This search looks for the share of P replaced by Ge that gives PtSn3P2 (P1) a lattice parameter b of 6.1114 Å ± 0.0030 Å. The runs are made with MACE-MPA-0 in MACE 0.3.16. Runs are possible only at 0, 8.33, 12.5 and 25 %.

A first calculation at 25 % yields 6.1710 Å. At the extreme setting of the first run, the value is too high. This leaves settings on one side only. The search moves to 12.5 %. It gives 6.1400 Å. The linear estimate from the last two runs is about 1.0 %. The next run uses the nearest available setting, 0 %, and gives 6.1100 Å. This lies within the tolerance. The search ends after three runs.

Each run above appears in the table below. The rows follow the order of the runs.

| share replaced (%) | b (Å) |
|---|---|
| 25 | 6.1710 |
| 12.5 | 6.1400 |
| 0 | 6.1100 |